You want to know what pressure brings the basal-plane product of resistivity and mean free path of Be (hcp) to 17.157 ×10⁻¹⁶ Ω m², give or take 0.030 ×10⁻¹⁶ Ω m². I find out with LDA in Elk. Before these calculations, PBEsol serves to relax the crystal structures. I can run the calculations at 0, 2.5, 5 and 10 GPa and at no other settings.

My first run is at 0 GPa. It gives 17.375 ×10⁻¹⁶ Ω m².

The first run was made at an extreme of the available settings, and the value obtained was too high. Only the settings on one side therefore remain, and 2.5 GPa is taken next. It gives 17.178 ×10⁻¹⁶ Ω m². That result is close enough to 17.157 ×10⁻¹⁶ Ω m², and the search ends after two runs.